Using PBE in VASP, we look for the biaxial strain in the (0001) plane that brings the strain normal to the plane of LuYAl2O6 (P-3m1) to 0.8 %, within 0.2 %. The set of allowed settings is limited to -1.6, -0.8, +0.8 and +1.6 %.

The search begins with a run at -1.6 %, which gives 1.7 %. At this point the value is too high. It is known that a crystal that is stretched in a plane usually gets thinner across it, so the search moves to -0.8 %. The result there is 0.8 %. With this result close enough to 0.8 %, the search ends after two runs.